**The maximum zone-centre phonon frequency without LO shift of crystals of two elements: a targeted search**

The target is a maximum zone-centre phonon frequency without LO shift of 1183.2 cm⁻¹, within 40.0 cm⁻¹, among 12 crystals of two elements. The maximum zone-centre phonon frequency without LO shift is obtained for one candidate at a time from PBE calculations in Quantum ESPRESSO.

For each candidate, the mean nearest-neighbour distance has been obtained in earlier calculations. These values are as follows.

```
candidate     structure  mean nearest-neighbour distance (Å)
PtW              P4/mmm                                2.738
Li2La            P6/mmm                                3.140
InHg               R-3m                                3.147
Mg2Sb      antifluorite                                3.003
TiC           rock salt                                2.166
SiO2           P4_12_12                                1.626
GaP         zinc blende                                2.385
GeO2             P6_322                                1.751
ZnS            wurtzite                                2.356
Sc2O3              R-3c                                2.075
TiW           CsCl type                                2.752
KI            CsCl type                                3.739
```

For crystals of two elements, earlier results indicate that the maximum zone-centre phonon frequency without LO shift is mostly lower where the mean nearest-neighbour distance is larger. The choice of the next candidate follows this.

The first candidate is KI, whose maximum zone-centre phonon frequency without LO shift comes out as 67.2 cm⁻¹. With the value too low, GeO2 is chosen next for its smaller mean nearest-neighbour distance of 1.751 Å. Its result is 1031.0 cm⁻¹. This is too low, so a crystal with a smaller mean nearest-neighbour distance is taken next: SiO2, whose mean nearest-neighbour distance is 1.626 Å. It gives 1169.1 cm⁻¹. The result matches the target of 1183.2 cm⁻¹, so this is the crystal that was looked for.